We determine the pressure at which AlRu (CsCl type) has an elastic constant C44 of 141.42 GPa. The tolerance is 2.00 GPa. Calculations use PET-OMAD-S as implemented in UPET. Calculations are available only at 0, 3, 6 and 12 GPa.

The first run, at 3 GPa, gives 129.23 GPa. This value is too low. One run does not show the direction, so we try 12 GPa. It gives 146.99 GPa.

The values at 3 GPa and 12 GPa lie on either side of the target. A run at 6 GPa in between yields 135.20 GPa. The target of 141.42 GPa lies between the results for 6 GPa and 12 GPa. These are neighbouring settings. Neither result lies within the tolerance. The closest is 12 GPa, with 146.99 GPa. Linear interpolation reaches the target at about 9.2 GPa.